The task is to pick out, from 11 crystals that contain lead, a crystal whose minimum direct gap is 0.804 eV within 0.100 eV. Each candidate is calculated in turn with PW91, using GPAW. For reference, these are the volumes per atom of the candidates, known from earlier calculations:

<table>
<tr><th>candidate</th><th>volume per atom (Å³)</th></tr>
<tr><td>SrZrTiPbO6 (F-43m)</td><td>13.334</td></tr>
<tr><td>TiPbSO2 (P4mm)</td><td>17.081</td></tr>
<tr><td>PbSe (rock salt)</td><td>29.797</td></tr>
<tr><td>PbZrO3 (cubic perovskite)</td><td>14.524</td></tr>
<tr><td>SrPbF4 (P4/mmm)</td><td>17.218</td></tr>
<tr><td>ZnPbS2 (R-3m)</td><td>21.328</td></tr>
<tr><td>HfTiPb2O6 (Amm2)</td><td>13.971</td></tr>
<tr><td>PbTe (rock salt)</td><td>35.076</td></tr>
<tr><td>HfPbO3 (cubic perovskite)</td><td>14.430</td></tr>
<tr><td>PbS (rock salt)</td><td>26.903</td></tr>
<tr><td>SnPbO3 (cubic perovskite)</td><td>13.874</td></tr>
</table>

What helps here is that, for crystals that contain lead, earlier results show a larger volume per atom mostly going with a smaller minimum direct gap. I picked candidates on that basis.

I started with PbS, which gave 0.423 eV. The value is too low, so the next choice was ZnPbS2, whose volume per atom is smaller at 21.328 Å³. It came out at 0.875 eV. Since that is close enough to 0.804 eV, this crystal is the one the search was meant to find, and the search ends after two runs.